# Crystals that contain yttrium: screening by volume per atom

Calculations with SevenNet-0 in SevenNet 0.13.0 are used to identify, among 14 crystals that contain yttrium, a crystal with a volume per atom of 29.2 Å³, within 0.6 Å³. Candidates are taken one at a time. The table below lists each candidate together with its mean atomic mass, which is already known.

| candidate | structure | mean atomic mass (u) |
|---|---|---|
| YSc3Ga3In2N9 | P31m | 44 |
| YInSi2O7 | C2 | 34 |
| Sr2YTaO6 | Amm2 | 54 |
| Y5Sn3 | P6_3/mcm | 100 |
| YScTi2O6 | P3m1 | 33 |
| YAlNi4 | P-6m2 | 58 |
| YNbO4 | I-4m2 | 41 |
| YScAl2In2N6 | P3m1 | 42 |
| YSc2InN4 | Pmm2 | 44 |
| YPtBi | P4_2/mmc | 164 |
| YSc4InN6 | C2/m | 39 |
| YSc2In2N5 | Cm | 48 |
| Y3AlO6 | R3 | 39 |
| YCu3Te3 | R-3 | 95 |

Previous results for crystals that contain yttrium show mean atomic mass and volume per atom rising together in most cases, those with a higher mean atomic mass having a larger volume per atom. This was used to direct the search.

Starting with YSc3Ga3In2N9, the calculated value is 11.7 Å³. Since the result is too low, Y5Sn3 is chosen next for its higher mean atomic mass of 100 u. Its calculated value is 28.8 Å³. As the result lies within the tolerance, the search ended with this crystal.